The question: which of 9 molybdenum-doped crystals has a maximum gap near the Fermi level of 4.41 eV, within 0.08 eV? The maximum gap near the Fermi level is calculated with r2SCAN in VASP 6.6.1, one candidate at a time.

Earlier calculations give the distance to the site's neighbours of each candidate. The table lists these values.

| candidate | crystal structure | defect | mean distance to neighbours (Å) |
|---|---|---|---|
| SrWO4 | I4_1/a | Mo-doped, cell of 24 atoms | 1.778 |
| ZrO2 | P4_2/nmc | Mo-doped, cell of 24 atoms | 1.981 |
| InAs | zinc blende | Mo-doped, cell of 32 atoms | 2.451 |
| WO3 | P-42_1m | Mo-doped, cell of 32 atoms | 1.927 |
| NbCu3Se4 | P-43m | Mo-doped, cell of 32 atoms | 2.417 |
| AgReO4 | I4_1/a | Mo-doped, cell of 24 atoms | 1.789 |
| ScTaO4 | P2/c | Mo-doped, cell of 24 atoms | 1.989 |
| Ba2ZnWO6 | Fm-3m | Mo-doped, cell of 40 atoms | 1.929 |
| LiV2O5 | Pnma | Mo-doped, cell of 32 atoms | 1.790 |

The trend holds within molybdenum-doped crystals. Earlier results link a larger distance to the site's neighbours to a smaller maximum gap near the Fermi level in most cases. So the distance to the site's neighbours guides the choice.

The first candidate is Mo-doped AgReO4. Its maximum gap near the Fermi level comes out as 1.99 eV.

We are below the target. We pick a crystal with a smaller distance to the site's neighbours. That is Mo-doped SrWO4, with 1.778 Å, and it gives 4.36 eV.

This crystal is the one sought. The search took two runs.